Finding the shear strain between [1-100] and [0001] at which Pb4SeS3 (R-3m) reached a chosen band gap

This search looked for the shear strain between [1-100] and [0001] that gave Pb4SeS3 (R-3m) a band gap of 0.38 eV, within 0.01 eV. The band gap was calculated with PBE, using VASP 6.6.1. We were able to run the calculations at 0, +1.5, +3 and +4.5 % and at no other settings.

A first run was made at 0 %. It gave 0.47 eV.

With the first result too high at the outermost setting, only one direction was left to search. I then ran +3 %, and it gave 0.38 eV. The result was within the tolerance, and the search ended here after two runs.